# The in-plane stress of Nb5N6 (P6_3/mcm) as a function of biaxial strain in the (11-20) plane

The question here: at what biaxial strain in the (11-20) plane does the in-plane stress of Nb5N6 (P6_3/mcm) reach 10.26 GPa, within 1.00 GPa? We answer it with PET-MAD-S 1.6 calculations in UPET 0.3.1. In this set of calculations, runs are possible at -2, -1, +1 and +2 % and nowhere in between.

A first run at -2 % comes out at -10.95 GPa. So far the result is too low. We know that more stretching needs more tensile stress. That points us to +1 %, and this run gives 4.97 GPa.

A linear estimate from the last two points puts the target near +2.0 %, so we run at +2 %, the closest setting, and get 9.72 GPa. That is within the tolerance, so the search ends here after three runs.

All runs so far, listed in the order they were done:

```
strain (%)  in-plane stress (GPa)
-2                         -10.95
1                            4.97
2                            9.72
```